For BP (wurtzite), the biaxial strain in the (0001) plane is to be found at which the isotopically pure lattice thermal conductivity at 300 K equals 350.9 W/(m K) within 10.0 W/(m K). Runs are made with PBEsol in GPAW. The available settings are restricted to -1, 0, +1 and +2 %.

Starting at -1 %, the calculation yields 552.7 W/(m K). At the outermost setting used in the first run, the value came out too high, which leaves only the settings on one side. Of these, 0 % is taken next and gives 484.6 W/(m K). On a straight line through the last two results the target lies near +2.0 %. This is approximated by +2 %, which gives 356.6 W/(m K). The target of 350.9 W/(m K) is thus reached within the tolerance, and the search ends here.